Uniaxial stress of CsCl (rock salt) as a function of strain along [111] under uniaxial stress

Target: a uniaxial stress of 0.05 GPa for CsCl (rock salt), within 0.01 GPa. Setting: strain along [111] under uniaxial stress. Method: PBEsol in VASP 6.6.1. The available settings are limited to -1, -0.5, +0.5 and +1 %.

We start at +1 %, which gives 0.11 GPa. The current value is too high. It is known that more stretching needs more tensile stress, so −0.5 % is the sensible next setting. It gives −0.05 GPa.

Using a straight line through the two latest runs, the estimate is about +0.44 %. The nearest setting available is +0.5 %. Result: 0.05 GPa. This is close enough to 0.05 GPa, and the search ends.